### A screen of crystals of space group Pm for a chosen shear modulus

Among 10 crystals of space group Pm, the workflow searches for one with a shear modulus of 91.1 GPa within 3.0 GPa. The shear modulus is obtained from PET-OMat-S calculations in UPET 0.3.1, one candidate at a time.

For each candidate, the volume per atom is already known from previous calculations and is listed below.

\begin{tabular}{lr}
\hline
candidate & volume per atom (Å³) \\
\hline
Mn3Fe2Ni4Pt3 & 12.0 \\
AlIn2AsN4 & 14.6 \\
AlIn7Sb2As6 & 30.5 \\
Si3Sn5C4 & 18.8 \\
Sn6Pb2Te2Se5S & 30.0 \\
AlGaIn4Sb6 & 34.3 \\
RhRu3W2Mo2 & 14.9 \\
Y3Al3In2N8 & 14.4 \\
YMgGaSnN4 & 14.6 \\
Zn6Cd2TeSeS6 & 23.2 \\
\hline
\end{tabular}

In earlier results for crystals of space group Pm, the shear modulus mostly falls as the volume per atom rises, so that a larger volume per atom goes with a lower shear modulus. The candidates are chosen accordingly. The first crystal to be calculated is Si3Sn5C4, and the result is 51.9 GPa. Since the value is too low, a candidate with a smaller volume per atom is chosen next. This is Mn3Fe2Ni4Pt3, whose volume per atom is 12.0 Å³, and its result is 109.1 GPa. The last two results, joined by a straight line, meet the target at a volume per atom of about 14.1 Å³. Of the remaining crystals, Y3Al3In2N8 (14.4 Å³) is closest. It gives 53.1 GPa. The search ends here without a match. Judging by the results so far and the rule that guided the search, the wanted crystal should have a volume per atom between 12.0 Å³ and 14.4 Å³, yet none of the untried candidates falls in that range. The closest result came from Mn3Fe2Ni4Pt3, at 109.1 GPa.